For SnSiO4 (Pmn2_1), the biaxial strain in the (100) plane is varied until the volume per atom reaches 9.999 Å³ within 0.020 Å³. Each run is an LDA calculation in SIESTA 5.4.2. No values are stored for settings other than -0.75, 0, +0.75 and +1.5 %.

A first calculation at 0 % yields 9.848 Å³.

So far the result is too low, and stretching a crystal usually gives it more volume. This points to +0.75 % as the next setting. It gives 9.947 Å³.

That step moved in the right direction without reaching the target. A run at +1.5 %, further on, gives 10.049 Å³.

The search ends without a match. Results for the neighbouring settings +0.75 % and +1.5 % enclose the target of 9.999 Å³, yet both fall outside the tolerance. Of the two, +1.5 % comes closest, at 10.049 Å³. Linear interpolation places the target at about +1.13 %.